Finding the biaxial strain in the (0001) plane that gives Zn5Hg2SeS6 (R3m) a wanted mean nearest-neighbour distance

We want the mean nearest-neighbour distance of Zn5Hg2SeS6 (R3m) to be 2.3943 Å, within 0.0006 Å, and vary the biaxial strain in the (0001) plane to get there. The calculations use MACE-MPA-0 in MACE. Only the following settings can be run: -2.25, -1.5, -0.75 and 0 %.

Run 1 is at 0 %. It gives 2.3982 Å. So far the result is too high. From physics we know that stretching a crystal usually moves its atoms apart. Following that, the next run is at -0.75 %, which gives 2.3945 Å. With this, the target 2.3943 Å is met within the tolerance. The search is complete.